We sought to identify which of 13 crystals of space group P-6m2 has a density of 4.0 g/cm³, to within 0.3 g/cm³, by calculating the density of one candidate at a time with CHGNet 0.3.0 in the chgnet package.

The mean atomic mass, which is already known for every candidate, is listed below.

```json
[
  {"candidate": "La2Au2SnAs", "mean atomic mass (u)": 144},
  {"candidate": "MgZnO2", "mean atomic mass (u)": 30},
  {"candidate": "KSrCO3F", "mean atomic mass (u)": 29},
  {"candidate": "KCaCO3F", "mean atomic mass (u)": 23},
  {"candidate": "TiMoN2", "mean atomic mass (u)": 43},
  {"candidate": "Mn3Fe3GeSn", "mean atomic mass (u)": 65},
  {"candidate": "In2CuGeO6", "mean atomic mass (u)": 46},
  {"candidate": "Mg5ZnO6", "mean atomic mass (u)": 24},
  {"candidate": "V3GeS4O", "mean atomic mass (u)": 41},
  {"candidate": "KMgCO3F", "mean atomic mass (u)": 20},
  {"candidate": "In2CuSnO6", "mean atomic mass (u)": 51},
  {"candidate": "HfMoN2", "mean atomic mass (u)": 76},
  {"candidate": "Fe6SnAs", "mean atomic mass (u)": 66}
]
```

For crystals of space group P-6m2, previous calculations indicate that those with a higher mean atomic mass mostly also have a higher density, and the next candidate was chosen on this basis.

The first candidate, KSrCO3F, gave a density of 2.9 g/cm³.

To raise the value, a candidate with a higher mean atomic mass was selected. V3GeS4O, with 41 u, gave 3.9 g/cm³.

This crystal thus satisfies the target of 4.0 g/cm³ and concludes the search.